### A crystal with a chosen formation energy among crystals that contain lutetium

Among 12 crystals that contain lutetium, we search for a formation energy of -3.097 eV/atom, with a tolerance of 0.100 eV/atom. The formation energy is calculated for one candidate after another, with PBE in CP2K 2026.2.

The table below lists the volume per atom of each candidate. These values come from earlier calculations.

```
candidate	structure	volume per atom (Å³)
K2LaLuTe4	C2/m	37.7
LuHf	WC type	25.1
Lu2Pb2O7	C2/m	17.1
LuRu2Si2	I4/mmm	16.4
LuYBiP	R3m	26.1
LuScB2O6	R-3	10.9
LuAlO3	R32	11.3
Lu2CoPtC2	Pmmm	15.3
LuYO3	P6_3/mmc	15.1
Lu3CoPt2Bi3	Imm2	24.1
La2LuYO6	Cm	15.2
LuScMn2O6	P-3m1	11.9
```

For crystals that contain lutetium, earlier results show that the volume per atom and the formation energy mostly rise together. So a larger volume per atom points to a higher formation energy. I chose candidates with this in mind.

1. We start with K2LaLuTe4. The result is -1.428 eV/atom.
2. This is too high. So we pick a crystal with a smaller volume per atom: LuHf, with 25.1 Å³. It gives 0.013 eV/atom.
3. For LuHf, the result went the wrong way. The rule of thumb does not hold here. The volume per atom alone does not decide the result. The search goes on. Since the result is too high, we look for a smaller volume per atom. LuScB2O6 has 10.9 Å³. Its result is -3.024 eV/atom.

This result is within the tolerance, so the search is over. This is the crystal we wanted.